We want to find the share of Sb replaced by Bi at which Sb2S2O (single layer) has a film height of 3.29 Å, to within 0.02 Å, using PBEsol in Quantum ESPRESSO. The settings open to us are 0, 25, 50, 75 and 100 %, and no runs are possible in between.

The first run, at 75 %, gives 3.50 Å. That is above the target. To see which way the value moves, we also ran at 50 % and obtained 3.46 Å. The direction is right but the step was too small. Going further to 25 % gives 3.42 Å. The value changed the right way but fell short, so we push on to 0 %, which yields 3.30 Å. That is close enough to the target of 3.29 Å, and no further runs are needed.